### Setting the lattice parameter b of NiCu3 (R-3m) by variation of share of Cu replaced by Au

A search was made for the share of Cu replaced by Au that brought the lattice parameter b of NiCu3 (R-3m) to 2.6778 Å, within 0.0200 Å, using calculations with LDA in the unnamed plane-wave code. Runs were possible only at the following settings: 0, 33.3, 50, 83.3 and 100 %.

A first calculation was carried out at 0 % and gave 2.4668 Å.

Since the first run already lay at an end of the range and fell below the target, the remaining choices lay on a single side. The search moved to 33.3 %, where the result was 2.6654 Å. As this was within the tolerance, the search stopped at that point.